The question for TaNbB2O8 (I-4m2) is at which strain along [110] under uniaxial stress its band gap reaches 3.62 eV, within 0.01 eV. We answer it with LAK calculations in VASP 6.6.1. All structures used here come from an earlier relaxation with LDA. For this study, runs are limited to -1, 0, +1 and +2 %, with nothing in between.

Our first run is at 0 %. It comes out at 3.67 eV.
Too high so far. One run is not enough to know which way to go, so a second one at +2 % follows, giving 3.57 eV.
A straight line through the last two runs reaches the target at about +1.0 %. The nearest available setting is +1 %, which gives 3.62 eV.
Close enough to the target of 3.62 eV, so we are done after three runs.

To keep things easy to follow, all runs so far are collected below in the order they were done.

| strain (%) | band gap (eV) |
|---|---|
| 0 | 3.67 |
| 2 | 3.57 |
| 1 | 3.62 |